**Search over biaxial strain in the (100) plane for a target density in Al2GaBN4 (I-42m)**

This section determines the biaxial strain in the (100) plane at which Al2GaBN4 (I-42m) has a density of 4.162 g/cm³, within 0.005 g/cm³, using revTPSS in VASP. For this search, the permitted settings are -0.8, 0, +0.8 and +1.6 % and no others.

The first run, at +1.6 %, gives 4.129 g/cm³. It is known that stretching a crystal usually lowers its density. As the current value is too low, the next setting is 0 %, and it gives 4.194 g/cm³.

From a linear estimate through the last two runs, the target lies at about +0.79 %. The closest setting, +0.8 %, gives 4.160 g/cm³. With this, the search is complete after three runs.